Task: among 9 crystals that contain zirconium, find one with a band gap of 5.79 eV (tolerance 0.20 eV). Method: SCAN, in VASP 6.6.1, one candidate per run. Structures: relaxed with PBEsol before these calculations. Each candidate, with its mean atomic mass, which is already known:

| candidate | mean atomic mass (u) |
|---|---|
| ZrHfCN (R3m) | 73.9 |
| ZrTiSn2O6 (P4/mmm) | 47.3 |
| Ba2ZrGeO6 (Fm-3m) | 53.5 |
| ZrWSi4 (F222) | 64.6 |
| ZrTiPb2O6 (P4/mmm) | 64.9 |
| ZrCo5RuGe6 (Cmm2) | 71.0 |
| ZrGeO4 (I4_1/a) | 38.0 |
| ZrSi2O6 (C2) | 27.0 |
| Ba2ZrSnO6 (Fm-3m) | 58.1 |

Trend for crystals that contain zirconium from earlier results: higher mean atomic mass, mostly smaller band gap. The candidates are chosen accordingly.

First candidate: ZrHfCN, with a band gap of 0.00 eV.

Since the last result is too low, the next candidate has a lower mean atomic mass: ZrGeO4, at 38.0 u, giving 4.51 eV.

Estimate (straight line, last two results): mean atomic mass of 27.8 u. Remaining candidate closest to it: ZrSi2O6, 27.0 u. Result: 5.76 eV.

This meets the target of 5.79 eV, so the search ends with this crystal.